This search looks for the pressure at which the lattice parameter c of CsAgO (I4/mmm) comes to 6.0161 Å, within 0.0200 Å, using PBE+D3(BJ) in SIESTA. The available runs cover 0, 2, 4 and 6 GPa and no other settings.

At 0 GPa, the first calculation yields 6.1444 Å. Because pressure usually shortens the lattice parameters, a result that is too high points to 2 GPa as the next setting. That run gives 6.0211 Å. That is within the tolerance, which ends the search after two runs.